The question is at which pressure the mean nearest-neighbour distance of SrZrAl2O6 (R32) reaches 1.9693 Å, within 0.0020 Å. Calculations with rigid-ion Morse in LAMMPS provide the answer. Only the settings 0, 4, 8 and 16 GPa can be examined, as the runs are restricted to these values.

A first run at 16 GPa produces 1.9291 Å.

Because pressure usually brings the atoms closer together, a result that is too low points to the side of the range where 8 GPa lies, and the run at that setting gave 1.9479 Å.

Drawing a straight line through the last two points suggests a setting of about −1.1 GPa. The calculation at 0 GPa, the nearest possible value, gives 1.9702 Å.

This lies within the tolerance, and the search ended there.